### Determination of the biaxial strain in the (001) plane that sets the density of Li4BrCl3 (C2/m)

The aim is to find the biaxial strain in the (001) plane at which Li4BrCl3 (C2/m) has a density of 2.65 g/cm³, within 0.01 g/cm³. The density is calculated with PBEsol in Quantum ESPRESSO 7.5. The available settings are restricted to -1.5, 0, +1.5 and +3 %.

A first calculation at +3 % gives 2.49 g/cm³. With the result too low, the search turns to the side indicated by physics: stretching a crystal usually lowers its density. Accordingly, 0 % is run next and returns 2.60 g/cm³. A straight line through the last two runs reaches the target at about -1.4 %. The nearest available setting is -1.5 %, which gives 2.65 g/cm³. That lies within the tolerance, so no further run is needed. Total: three runs.

Below, the complete sequence of runs is given as a table, from first to last.

| strain (%) | density (g/cm³) |
|---|---|
| 3 | 2.49 |
| 0 | 2.60 |
| -1.5 | 2.65 |